**The volume per atom of PdTe (NiAs type) as a function of strain along [0001] under uniaxial stress: search for the target value**

For PdTe (NiAs type), the strain along [0001] under uniaxial stress giving a volume per atom of 21.95 Å³ within 0.02 Å³ is located with PET-OMat-S calculations in UPET 0.3.1. Runs are restricted to -3.6, -2.4, -1.2 and 0 %, and no other settings can be used.

Starting at 0 %, the result is 22.04 Å³. It is known that stretching a crystal usually gives it more volume. With the current value too high, -1.2 % was therefore chosen next, and 21.94 Å³ was obtained. This result lies within the tolerance of the target value, so no further runs were made.